The search concerns 13 crystals that contain arsenic, of which one with a minimum direct gap of 1.069 eV (within 0.050 eV) is wanted. Each minimum direct gap is calculated separately with LDA+SOC in GPAW. The geometries were taken from an earlier relaxation with r2SCAN. The mean atomic mass of each candidate is already known and is listed below.

\begin{tabular}{lr}
\hline
candidate & mean atomic mass (u) \\
\hline
KSnAs (P6\_3mc) & 78 \\
AlGa4As4P (Imm2) & 64 \\
Al3SbAs2 (Cm) & 59 \\
Al2InAs2P (Imm2) & 58 \\
GaAs (zinc blende) & 72 \\
Al3GaAsP3 (Pmm2) & 40 \\
Al2InSbAs2 (Imm2) & 73 \\
Al3InAsP3 (Pmm2) & 45 \\
AlInAsP (P3m1) & 62 \\
AlInAsP (Pmm2) & 62 \\
Al3BAsP3 (Pmm2) & 32 \\
AlGa5As4P2 (Pmm2) & 61 \\
Ga2AsP (Pmn2\_1) & 61 \\
\hline
\end{tabular}

Earlier results for crystals that contain arsenic show that a higher mean atomic mass mostly goes with a smaller minimum direct gap. This is used to guide the choice. The search starts with Al3InAsP3, giving 1.401 eV. This is too high, so a crystal with a higher mean atomic mass is taken next: Al2InAs2P, with 58 u. It gives 1.075 eV. This crystal matches the target of 1.069 eV, and the search is stopped.